A target ionisation energy among films that contain germanium

Which of 12 films that contain germanium has an ionisation energy of 3.86 eV, within 0.10 eV? The ionisation energy is calculated for one candidate at a time with PBE in VASP 6.6.1. Earlier calculations give the mean nearest-neighbour distance of every candidate. These values are collected in the following table.

```
candidate	crystal structure	film	mean nearest-neighbour distance (Å)
Mg4SiGe(11-20)	R-3m	9.0 Å	2.715
Si2GeN4(010)	P2_1/m	6.0 Å	1.698
GeTe(11-20)	R3m	16.9 Å	2.806
GeSn2C(11-20)	P3m1	7.9 Å	2.294
Zr2Pt2SiGe(11-20)	R3m	4.4 Å	2.546
ZnGeP2(110)	I-42d	7.8 Å	2.320
ScAuGe(110)	half-Heusler	4.4 Å	2.655
Ge2SiN4(010)	P2_1/m	6.1 Å	1.735
GeSnO4(001)	I4_1/a	8.2 Å	1.854
Si2GeC(11-20)	P3m1	7.0 Å	2.052
ZnGeN2(11-20)	R3m	6.4 Å	1.856
Cu2GeO4(101)	I-42m	4.1 Å	1.796
```

Among films that contain germanium, a larger mean nearest-neighbour distance has in earlier results mostly gone together with a lower ionisation energy. The search draws on this tendency.

We begin with ScAuGe(110), which gives 4.16 eV. This is too high, so a crystal with a larger mean nearest-neighbour distance comes next. It is Mg4SiGe(11-20), with a mean nearest-neighbour distance of 2.715 Å, and it gives 3.83 eV. With this result the target is met within the tolerance. This crystal is the answer, and the search took two runs.